# Finding the biaxial strain in the (001) plane that gives Al2CuAgTe4 (P1) a desired mean nearest-neighbour distance

At which biaxial strain in the (001) plane does the mean nearest-neighbour distance of Al2CuAgTe4 (P1) come to 2.581 Å, within a tolerance of 0.001 Å? To answer this, a series of PBEsol calculations was run in VASP 6.6.1. Calculations are available only at 0, +1, +2 and +3 %, so the answer can be given only in terms of these settings.

The first run, at 0 %, gives 2.572 Å.

The value obtained so far is too low, and since stretching a crystal usually moves its atoms apart, the next run was placed at +1 %, which gave 2.581 Å. With this value inside the tolerance, the search is complete, having taken two runs in total.